The goal is the strain along [100] under uniaxial stress at which SiGeO4 (Cmmm) has a band gap of 3.162 eV, to within 0.010 eV. Each run uses PW91 in ABINIT. PBEsol was used for the relaxation that preceded these calculations. Only -2, -1, 0, +1 and +2 % are open to calculation.

The first run, at 0 %, gives 3.058 eV. The result lies below the target. Which way to move is not yet clear, so a second run follows at -2 %. It gives 3.165 eV. This meets the target, 3.162 eV, within the tolerance. The search took two runs.